The question was at which biaxial strain in the (100) plane the density of GeO2 (rutile) would be 6.18 g/cm³, with a tolerance of 0.01 g/cm³. It was answered by runs with PBEsol in VASP. Calculations could be carried out only at -0.75, 0, +0.75 and +1.5 %.

Starting at +1.5 %, the calculation returned 6.06 g/cm³. The result up to this point was too low. Because stretching a crystal usually lowers its density, the setting was changed to +0.75 %. This gave 6.10 g/cm³.

From the last two runs, a linear estimate placed the target at roughly −0.75 %. The nearest setting available was −0.75 %, which gave 6.18 g/cm³. This was within the tolerance, and the search ended.